Band gap on the k-point mesh screening across crystals of space group R3

This section searches 9 crystals of space group R3 for one with a band gap on the k-point mesh of 2.6 eV to within 0.1 eV, calculating the band gap on the k-point mesh of each candidate in turn with PBE+U in VASP 6.6.1. A gap below 0.1 eV counts as zero.

The following table gives the mean atomic mass, known beforehand, for every candidate.

```
candidate     mean atomic mass (u)
ScNbCo2O6                       35
Co2RhSbO6                       44
Al3FeB6O15                      18
Eu14Ga3As9P3                   107
MnCrSb2O6                       45
SrCr2BiO6                       50
Mn3SbO4F3                       37
Mn3AsO4F3                       33
Mn3PO4F3                        29
```

In earlier results for crystals of space group R3, mean atomic mass and band gap on the k-point mesh mostly move in opposite directions, with a higher mean atomic mass corresponding to a smaller band gap on the k-point mesh. Candidates are chosen accordingly. The first candidate is Mn3PO4F3. Its band gap on the k-point mesh comes out as 3.3 eV. Too high. Moving to a higher mean atomic mass, MnCrSb2O6 (45 u) is calculated next and gives 0.0 eV. By a linear estimate, the target corresponds to a mean atomic mass of roughly 32 u. Of those left, Mn3AsO4F3, at 33 u, is the closest and yields 2.5 eV. With a deviation from 2.6 eV inside the tolerance, this crystal is the one sought.